At which share of Ge replaced by Ti does the density of GeO2 (rutile) come to 4.974 g/cm³, to within 0.090 g/cm³? This question is addressed through MACE-MPA-0 calculations carried out in MACE 0.3.16. Calculations can be carried out only at the following settings: 0, 25, 50, 75 and 100 %.

The initial run was made at 25 % and produced 5.470 g/cm³. As the value is too high and the direction of the dependence is not yet known, a second run followed at 0 %, with the result 5.953 g/cm³. A straight line through the last two runs reaches the target at about 51 %. The nearest available setting is 50 %, which gave 5.000 g/cm³. The search is therefore complete, having required three runs in total.